The question was which of 13 crystals that contain magnesium reaches a minimum direct gap of 2.400 eV within 0.100 eV, and we answered it by calculating one candidate at a time with LDA in CP2K. The geometries used here come from earlier relaxations with PBEsol. The mean atomic mass, already known for every candidate, is listed below.

| candidate | mean atomic mass (u) |
|---|---|
| MgCdSeS (R3m) | 61.9 |
| Mg2ZnO3 (I4/mmm) | 27.0 |
| Mg2TiO4 (spinel) | 22.9 |
| Mg3ZnO4 (R-3m) | 25.3 |
| Mg2Zn3O5 (I-4m2) | 32.5 |
| MgZn3HgS5 (R3m) | 58.1 |
| Mg6Te5Se (P-3m1) | 71.9 |
| Mg2SiO4 (P-3m1) | 20.1 |
| MgZn3O4 (P3m1) | 35.6 |
| Mg2ZrTiO6 (I4mm) | 28.4 |
| Mg4ZnO5 (Immm) | 24.3 |
| Mg6SeS5 (P3m1) | 32.1 |
| Mg2Zn3SeS4 (R3m) | 45.2 |

Among crystals that contain magnesium, a higher mean atomic mass has mostly gone with a smaller minimum direct gap in earlier results, and this guides which candidate to try.

1. The search began with Mg2SiO4, with a result of 4.517 eV.
2. The value is above the target, and the next candidate therefore has a higher mean atomic mass. For Mg2Zn3SeS4, with 45.2 u, the result is 1.508 eV.
3. The last two results, taken on a straight line, call for a mean atomic mass near 37.8 u, and the best match remaining, MgZn3O4 with 35.6 u, gives 1.031 eV.
4. With MgZn3O4 the value moved the wrong way, so the mean atomic mass is not the only factor at work, and we carried on with the remaining candidates. Since the result is too low, we chose Mg2TiO4, whose mean atomic mass is lower at 22.9 u, and obtained 4.490 eV.
5. A straight line through the last two results puts the target at a mean atomic mass of about 30.6 u. Of the remaining candidates, Mg6SeS5 (32.1 u) comes nearest, and it gives 2.382 eV.

The result falls within the tolerance, so this is the crystal the search was looking for.